The question in this part is which of 12 crystals of space group P3m1 that contain nitrogen has a mean nearest-neighbour distance of 2.112 Å, within 0.010 Å, where the mean nearest-neighbour distance is calculated for one candidate at a time with PBEsol in SIESTA. Since the mean atomic mass is already available for every candidate, it is given in the following table.

```
candidate    mean atomic mass (u)
AlGa4InN6                   42.06
Al2InN3                     35.13
GaIn5N6                     60.66
HfNbMo2N4                   64.92
MgSiN2                      20.10
ScGa4InN6                   43.56
MgSnN2                      42.76
ScZr3HfAlN2                 69.01
AlInAsN                     57.68
MgGeN2                      31.24
ZrW2MoN4                    76.36
ScAl2N3                     23.49
```

The choice of candidates was guided by earlier results for crystals of space group P3m1 that contain nitrogen, which show that those with a higher mean atomic mass mostly have a larger mean nearest-neighbour distance as well. The first calculation was done for AlGa4InN6, and the result is 1.957 Å. The result is too low, which points to a higher mean atomic mass. The next candidate is therefore AlInAsN, with a mean atomic mass of 57.68 u, and it gives 2.115 Å. This is close enough to the target of 2.112 Å, so this crystal is the one that was sought, found after two runs.